Task: pick out, from 12 films with (0001) faces that contain oxygen, one with an electron affinity of 5.8 eV (within 0.2 eV). The electron affinity comes from r2SCAN runs in VASP, one crystal per run. We start from known values. Earlier calculations give the mean nearest-neighbour distance listed here for each candidate.

| candidate | crystal structure | film | mean nearest-neighbour distance (Å) |
|---|---|---|---|
| LaOF(0001) | R-3m | 13.4 Å | 2.4535 |
| SiO2(0001) | P3_221 | 7.3 Å | 1.5775 |
| ZnSnO3(0001) | R-3 | 14.0 Å | 1.9970 |
| Pr2O3(0001) | P-3m1 | 5.9 Å | 2.3741 |
| SnO2(0001) | P3_221 | 8.3 Å | 1.9522 |
| Sc2O3(0001) | R-3c | 9.6 Å | 2.0306 |
| GeO2(0001) | P3_221 | 5.7 Å | 1.6948 |
| Ga2O3(0001) | R-3c | 6.7 Å | 1.8651 |
| MgSiO3(0001) | R-3 | 13.7 Å | 1.8059 |
| Y2O3(0001) | P-3m1 | 11.6 Å | 2.2735 |
| LuOF(0001) | R-3m | 12.4 Å | 2.2610 |
| La2O3(0001) | P-3m1 | 6.0 Å | 2.4238 |

Earlier work on films with (0001) faces that contain oxygen helps here. In those crystals, the electron affinity mostly falls as the mean nearest-neighbour distance rises. So we pick candidates accordingly.

Our first choice is La2O3(0001). The calculation gives 1.4 eV. A smaller mean nearest-neighbour distance should bring the value up. So we try GeO2(0001), at 1.6948 Å. The result is 5.8 eV. With 5.8 eV, GeO2(0001) is on target. We needed two runs.